Exercise: finding a target effective hole mass among crystals that contain germanium

In this exercise, the effective hole mass of 11 crystals that contain germanium is calculated one candidate at a time, using r2SCAN in the unnamed code, until one comes within 0.1 mₑ of 0.8 mₑ.

For each candidate the minimum direct gap is known from earlier work, and the values are shown below.

| candidate | structure | minimum direct gap (eV) |
|---|---|---|
| Al4GeSb2Se | I-42m | 1.105 |
| Al2GeO4F2 | Pnma | 5.230 |
| HfSiGe2O8 | Pm | 2.518 |
| Si5GeSn2 | Cmm2 | 0.401 |
| Cu2GePbS4 | I-4 | 1.245 |
| Cd2Ge2AsP3 | C2 | 0.947 |
| TiNiGe | half-Heusler | 1.651 |
| HfGeO4 | Pmn2_1 | 2.818 |
| SiGe5 | Imm2 | 0.931 |
| HfSiGeSnO8 | Imm2 | 2.763 |
| ZrGeO4 | I-4m2 | 4.075 |

In earlier results for crystals that contain germanium, crystals with a larger minimum direct gap have usually had a larger effective hole mass. The search makes use of this trend.

The search begins with Cd2Ge2AsP3, for which the result is 0.2 mₑ. Since the value is too low, we try TiNiGe, whose minimum direct gap is larger at 1.651 eV. The result is 0.8 mₑ. As this falls within the tolerance, the search ends with this crystal, after two runs in total.